# Finding the biaxial strain in the (11-20) plane that gives Tl8Te2SeC4S (R3m) the wanted in-plane stress

We look for the biaxial strain in the (11-20) plane that gives Tl8Te2SeC4S (R3m) an in-plane stress of 0.646 GPa, within 0.200 GPa. Each run is an r2SCAN calculation in the unnamed code. You can run the calculation at -2, -1, +1 and +2 %, but at no other setting.

First we calculate at +2 %. This gives 1.454 GPa. The value so far is too high. Since more stretching needs more tensile stress, we move to +1 %. It gives 0.729 GPa. This is close enough to 0.646 GPa. We stop after two runs.